The strain along [001] under uniaxial stress that gives Si7Ge (Pm) a chosen mean nearest-neighbour distance

The target is a mean nearest-neighbour distance of 2.3417 Å for Si7Ge (Pm), with a tolerance of 0.0010 Å. The setting varied is the strain along [001] under uniaxial stress. Each run uses Tersoff in LAMMPS 22 Jul 2025. Calculations could be carried out at -2.4, -1.2, 0, +1.2 and +2.4 % and at no other settings.

A first calculation at +1.2 % returns 2.3596 Å. The result so far is too high. It is known that stretching a crystal usually moves its atoms apart. The next run therefore uses -1.2 %. It gives 2.3498 Å. A straight line through the last two runs reaches the target at about -3.2 %. The nearest available setting is -2.4 %. It gives 2.3418 Å. The tolerance is met, and the search stops after three runs.

Each run mentioned so far appears in the table below. Rows follow the order in which the runs were made.

| strain (%) | mean nearest-neighbour distance (Å) |
|---|---|
| 1.2 | 2.3596 |
| -1.2 | 2.3498 |
| -2.4 | 2.3418 |